For WO3 (P6/mmm), the task is to tune the pressure until the mean nearest-neighbour distance is 1.895 Å to within 0.002 Å. The calculations were done with SevenNet-0 in SevenNet 0.13.0. Only 0, 5, 10, 15 and 20 GPa are available as settings for the runs, so intermediate values can't be checked directly.

First run: 0 GPa, giving 1.933 Å. The current value is too high, and pressure usually brings the atoms closer together. That makes 10 GPa the sensible next step. It gave 1.905 Å. Going by a straight line through the previous two points, the target should be near 13.6 GPa. At 15 GPa, the nearest setting on offer, the result is 1.894 Å. Good enough, as it's inside the tolerance, and the search ends there.